At what biaxial strain in the (001) plane does YSc2In2N5 (Imm2) have a minimum direct gap of 2.064 eV, within 0.010 eV? This is determined by calculation, using HSE06 in the unnamed code. The crystal structures were relaxed beforehand with r2SCAN. The settings that can be calculated are -2, -1, 0, +1 and +2 %. Values in between cannot be run.

We began at -1 %, which gives 1.997 eV. This is too low, and a single run does not show which way to go, so a second run was made at 0 %. It gives 2.065 eV. The value falls within tolerance, which concludes the search after two runs. For exactly 2.064 eV, interpolation between the runs gives a setting of about -0.01 %.